This entry records the search for the biaxial strain in the (0001) plane at which the in-plane stress of AlBPN (P3m1) reaches -9.6 GPa, within 0.8 GPa. Each run is a PBE calculation performed in GPAW. Calculations are available only at the following settings: -2, -1, +1 and +2 %.

A first calculation at +2 % returns 7.7 GPa. So far the result is too high. It is known that more stretching needs more tensile stress. The search therefore moves to +1 %, which yields 4.0 GPa. Linear estimation from the two latest results suggests a setting of about -2.7 %. The nearest one available, -2 %, returns -9.2 GPa. This lies within the tolerance around the target of -9.6 GPa, and the search ends after three runs.

The following table records every run discussed here, in the sequence of execution.

```
strain (%),in-plane stress (GPa)
2,7.7
1,4.0
-2,-9.2
```